**Choosing the biaxial strain in the (001) plane that gives Ti2O3 (Pnma) a target density**

Let us find the biaxial strain in the (001) plane at which Ti2O3 (Pnma) reaches a density of 5.053 g/cm³, to within 0.009 g/cm³. We try settings one at a time, calculating each with VASP at the PBE level. Only the settings 0, +1, +2 and +3 % are open to us, so we work with these.

Our first try is at 0 %, and it comes out at 5.184 g/cm³.

So far the result is too high. Here it helps that stretching a crystal usually lowers its density. Following that, we move to +2 %, which gives 5.057 g/cm³.

That is within the tolerance of the target, so no further runs are needed.